Our target is a volume per atom of 16.720 Å³ for SiGe2SnO8 (P1), within 0.030 Å³, and the setting to vary is the biaxial strain in the (001) plane. Each run is a PBEsol calculation in the unnamed code. Any answer has to come from a short list, since runs are available at -2.25, -1.5, -0.75 and 0 % and nowhere in between.

We begin at 0 %, which yields 17.142 Å³.

So far the value is too high. Since stretching a crystal usually gives it more volume, the next setting to try is -0.75 %, which gives 16.936 Å³.

The linear estimate from the two latest runs is about -1.54 %. Running at -1.5 %, the nearest possible setting, gives 16.730 Å³.

Close enough to the target of 16.720 Å³, that result ends the search.